My aim in this section is to find the share of As replaced by P at which Al5Sb2As3 (C2) attains a density of 3.827 g/cm³, to within 0.030 g/cm³. The calculations were done with PBE, using VASP 6.6.1. The available data are limited to the settings 0, 33.3, 66.7 and 100 %.

At 66.7 %, the starting point, the result is 3.458 g/cm³. Being below the target, this result calls for a second run to establish the direction. At 100 % I obtain 3.243 g/cm³. From the last two runs, a linear estimate puts the target at roughly 10 %. At 0 %, the nearest available setting, the result is 3.848 g/cm³. This meets the target of 3.827 g/cm³ within the tolerance, which concludes the search.